For FeS2 (Pnnm), we are looking for the biaxial strain in the (001) plane that gives a mean nearest-neighbour distance of 2.209 Å within 0.003 Å. Each run is a PBE calculation in CP2K 2026.2. For now, the set of settings we can run is limited to -2, -1, 0, +1 and +2 %.

Starting from 0 %, we get 2.231 Å. Our current value is too high, and stretching a crystal usually moves its atoms apart. That tells us which side to search, so the next setting was -1 %, giving 2.211 Å. We are now within the tolerance of the target, so no further runs are needed. In total the search took two runs.